The target is a minimum direct gap of 3.124 eV for MgMoN2 (P6_3/mmc), within 0.010 eV. We calculate with PBE0@PBE in GPAW 26.7.0 to locate the biaxial strain in the (0001) plane that gives it. The structures come from a prior relaxation with PBEsol. Runs are available at -1.5, 0, +1.5 and +3 % and at no other setting.

Our first run uses 0 % and returns 2.997 eV. The value lies below the target. With only one run, the direction is unclear, so a second run at +3 % follows and gives 2.824 eV. Drawing a straight line through the last two results places the target near −2.2 %. We take −1.5 %, the nearest setting we can use, and obtain 3.122 eV. That meets the target of 3.124 eV within the tolerance, and the search stops after three runs.